The aim of this part of the work was to locate the biaxial strain in the (0001) plane for which the density of Bi3Sb (R3m) equals 9.245 g/cm³ within a tolerance of 0.006 g/cm³. The calculations were carried out with PBEsol in VASP. Since runs are possible only at 0, +0.5, +1 and +1.5 %, the answer is restricted to these values.

We began at 0 %, where the calculation yields 9.321 g/cm³. It is known that stretching a crystal usually lowers its density. As the current result was too high, this pointed to +1 % as the next setting, and the run there gave 9.243 g/cm³. This is close enough to the target of 9.245 g/cm³ to fall within the tolerance, which ended the search. Interpolation between the existing runs indicates that exactly 9.245 g/cm³ corresponds to a setting of about +0.974 %.